### Matching a wanted formation energy within a set of crystals of space group P4/mmm

The aim is to find, among 11 crystals of space group P4/mmm, a crystal whose formation energy is −3.06 eV/atom to within 0.09 eV/atom. Candidates are calculated one after another using rev-vdW-DF2 in Quantum ESPRESSO 7.5.

The mean nearest-neighbour distance of each candidate is known from earlier calculations and is listed below.

| candidate | mean nearest-neighbour distance (Å) |
|---|---|
| LiAgCl2 | 2.705 |
| TaNbMo2 | 2.782 |
| MgSiF6 | 1.754 |
| CuAgCl2 | 2.670 |
| Cd4Se3S | 2.770 |
| CdSiF6 | 1.848 |
| TaNbAg2 | 2.787 |
| TaNbRu2 | 2.711 |
| Na4SrTe2F2 | 2.630 |
| NaAgCl2 | 2.783 |
| Pb2SeS | 3.033 |

Among crystals of space group P4/mmm, a larger mean nearest-neighbour distance has in earlier results mostly gone together with a higher formation energy. The search makes use of this tendency.

Calculation begins with Pb2SeS, which gives −0.61 eV/atom. The result is too high, so a crystal with a smaller mean nearest-neighbour distance is taken next: CdSiF6, with a mean nearest-neighbour distance of 1.848 Å. It gives −2.38 eV/atom. The value lies above the target. Moving to a smaller mean nearest-neighbour distance, the next choice is MgSiF6 (mean nearest-neighbour distance: 1.754 Å), with the result −3.08 eV/atom. This crystal therefore meets the requirement, and the search concludes after three runs.